Our aim was to locate the share of Ni replaced by Pt at which Ni (hcp) has a distance to the site's neighbours of 2.5202 Å, allowing a deviation of 0.0005 Å, and we did this through a series of EAM calculations in LAMMPS. Our runs are restricted to 0, 2.78, 4.17 and 6.25 %, which means any answer must come from among these points.

The search opened with a run at 0 %, which gave 2.4957 Å. Since the first result was too low and had come from a setting at the edge of the range, every remaining candidate lay on a single side of it. The search moved to 4.17 %, and this run gave 2.5215 Å.

Since the results at 0 % and 4.17 % bracket the target, the next run was placed at 2.78 %, in between, and gave 2.5203 Å. This lies within the tolerance, so the search ended here after three runs.